We determine the biaxial strain in the (001) plane at which KI (CsCl type) has a maximum zone-centre phonon frequency without LO shift of 54.71 cm⁻¹. The tolerance is 0.70 cm⁻¹. Calculations use PBE as implemented in VASP 6.6.1. Calculations are available only at 0, +1, +2 and +3 %.

The initial setting is 0 %. It yields 63.52 cm⁻¹. Starting from the end of the range gives a value that exceeds the target. All remaining settings lie on one side. The next choice is +1 %, giving 59.06 cm⁻¹. A linear estimate from the last two runs points to about +2.0 %. We run the closest available setting, +2 %. This yields 54.72 cm⁻¹. This agrees with the target within the tolerance, and the search ends.